In-plane stress of Ti7C3N4 (R3m) as a function of biaxial strain in the (11-20) plane

PET-MAD-S 1.6 calculations with UPET 0.3.1 locate the biaxial strain in the (11-20) plane giving Ti7C3N4 (R3m) an in-plane stress of 3.46 GPa (tolerance 0.80 GPa). Calculations are available only at -1.5, -0.75, +0.75 and +1.5 %.

At -1.5 %, the result is -8.13 GPa.

Because more stretching needs more tensile stress, a value that is too low points to +0.75 %. It gives 3.95 GPa.

This is within tolerance of the target, and no further runs are needed.

An exact 3.46 GPa would follow at about +0.659 %, interpolated between runs.